The goal is a linear thermal expansion coefficient at 300 K of 9.24 ×10⁻⁶/K for PtAs2 (Pa-3), within 0.10 ×10⁻⁶/K. We look for the share of Pt replaced by Pd that gives it. The runs use PET-OMAD-S in UPET. There are runs at 0, 25, 50, 75 and 100 %. Those are the only settings we can use.

The search begins at 0 %, which gives 7.77 ×10⁻⁶/K.

At the extreme setting used first, the computed value is too low. The remaining settings lie on a single side, and 25 % is taken next. It gives 8.20 ×10⁻⁶/K.

Use the last two points for a linear estimate. That gives about 85 %. The available setting nearest to it is 75 %, with 9.19 ×10⁻⁶/K.

This is close enough to 9.24 ×10⁻⁶/K. We are done, after three runs.